This entry records a search for the biaxial strain in the (0001) plane at which GaIn3Se4 (P3m1) has a strain normal to the plane of 1.066 %, to within 0.100 %. All runs use PBE+D3(BJ) in VASP 6.6.1. The accessible settings are limited to -2, -1, +1 and +2 %, and the answer is therefore confined to these values.

The initial run at +2 % returned -1.435 %. The present result is too low, and because a crystal that is stretched in a plane usually gets thinner across it, the appropriate side of the range is clear. The next run, at -1 %, returned 0.553 %.

According to a linear estimate based on the last two runs, the target lies at about -1.8 %. The nearest possible setting is -2 %, and it gave 1.136 %. This result falls within the accepted tolerance around the target of 1.066 %. No further setting was tested.